Search for a maximum zone-centre phonon frequency without LO shift target among crystals that contain titanium

Target: maximum zone-centre phonon frequency without LO shift = 730.42 cm⁻¹ ± 20.00 cm⁻¹. Candidates: 14 crystals that contain titanium. Method: MACE-MPA-0 in MACE, one candidate per run.

For each candidate, the volume per atom is available from earlier calculations. The values are these:

| candidate | structure | volume per atom (Å³) |
|---|---|---|
| HfTiNb2Si8 | Imm2 | 15.121 |
| Ba3Ti2SnO9 | Amm2 | 13.647 |
| TiCo2Pt2Ge | P-6m2 | 14.181 |
| Ti2Nb | Cmcm | 17.508 |
| TiNbPb2O6 | P4/mmm | 13.290 |
| TiW4 | C2/m | 16.051 |
| Ca2ZrTiO6 | Fm-3m | 13.032 |
| LaTiAl2O6 | P-3m1 | 11.667 |
| Zr2HfTiO8 | I-42m | 11.392 |
| La2ZrTiO7 | Cmc2_1 | 14.103 |
| TiTa3Ru2 | P4/mmm | 16.429 |
| Sc2Ti2O7 | Fd-3m | 10.901 |
| TiTaSi2 | R-3m | 16.317 |
| TiAlRhIr | P4mm | 14.294 |

Rule from earlier results, limited to crystals that contain titanium: a larger volume per atom mostly goes with a lower maximum zone-centre phonon frequency without LO shift. This rule guides the choice.

The first run, on HfTiNb2Si8, yields 412.46 cm⁻¹. The value is below the target, which calls for a smaller volume per atom. TiNbPb2O6, at 13.290 Å³, gives 455.02 cm⁻¹. Since the value lies below the target, Zr2HfTiO8 is chosen for its smaller volume per atom of 11.392 Å³. It yields 720.30 cm⁻¹. With this result the crystal matches the target of 730.42 cm⁻¹ within the tolerance, and the search stops.